This search asks which of 11 crystals that contain lead reaches a band gap of 1.2 eV, within 0.1 eV. The band gap is computed for a single candidate at each step, with HSE06@PBE in GPAW. Before these calculations, all structures had been relaxed with PBE. Here are the candidates together with their known mean atomic mass.

\begin{tabular}{lr}
\hline
candidate & mean atomic mass (u) \\
\hline
HfZn2PbO6 (R3) & 61.2 \\
K2SnPbI6 (P4/mmm) & 116.6 \\
LiPbBO4 (I-4) & 41.3 \\
BaCdPbO4 (I4mm) & 74.4 \\
MgMoPb2O6 (Fm-3m) & 63.1 \\
SrSn2PbO6 (I-42m) & 62.8 \\
Si5PbC6 (P31m) & 35.0 \\
Zn3PbTe2Se2 (Pm) & 102.1 \\
CdPb2F6 (I4/mmm) & 71.2 \\
Cs2HgPbF6 (P4/mmm) & 78.8 \\
LaNbPb2O6 (C2/m) & 74.2 \\
\hline
\end{tabular}

We let earlier results for crystals that contain lead guide the choice. In those, the ones with a higher mean atomic mass mostly have a smaller band gap. Our first calculation is for Cs2HgPbF6, and it gives a band gap of 1.8 eV. Too high. We move to Zn3PbTe2Se2, whose mean atomic mass is higher at 102.1 u, and get 1.4 eV. A straight line through the last two results puts the target at a mean atomic mass of about 113.7 u. Of the crystals left, K2SnPbI6 comes nearest, at 116.6 u, and gives 1.3 eV. This crystal is the one we were looking for, and the search stops here.